**A target formation energy sought within crystals of space group R3**

From a set of 11 crystals of space group R3, a crystal with a formation energy of -0.44 eV/atom (tolerance 0.07 eV/atom) is sought. The calculations are carried out with PBE in VASP, for one candidate at a time.

For each candidate, the volume per atom is available from earlier work and appears in the table below.

| candidate | volume per atom (Å³) |
|---|---|
| CuAuSn2 | 21.640 |
| Na3NbH6O7 | 10.307 |
| Al6SbAs4P | 24.049 |
| Li2NbOsO6 | 10.580 |
| NaTa2Ag3Sb2O12 | 12.265 |
| Be4InAu3 | 13.786 |
| NaH6SeO6F | 9.126 |
| GdAl2GaO6 | 10.430 |
| Al2RuBiO6 | 10.808 |
| InCuSn2O6 | 12.958 |
| SrFeReAsO6 | 13.331 |

For crystals of space group R3, previous results show a tendency for the formation energy to be higher where the volume per atom is larger. This is used to guide the search. The first candidate is GdAl2GaO6, whose formation energy comes out as -2.74 eV/atom. With the value too low, Al6SbAs4P is chosen next for its larger volume per atom of 24.049 Å³. The calculation returns -0.43 eV/atom. The deviation from the target is within the tolerance, which identifies this crystal as the one sought.